Calculations with PET-OMat-S in UPET were used to find the strain along [010] under uniaxial stress at which the transverse strain of ZnGa2In2CuO8 (Pm) came to 0.4 %, to within 0.1 %. Runs were available for -2, -1, +1 and +2 %, and only for these.

The run at -2 % came first and yielded 0.8 %. It is known that a crystal that is stretched in one direction usually shrinks across it. With the value too high, +1 % was chosen next and gave -0.3 %.

Taking a straight line through the previous two runs, the target lay at about -0.9 %. -1 % was the nearest setting available and gave 0.4 %. With this the target of 0.4 % was met within the tolerance, and the search stopped.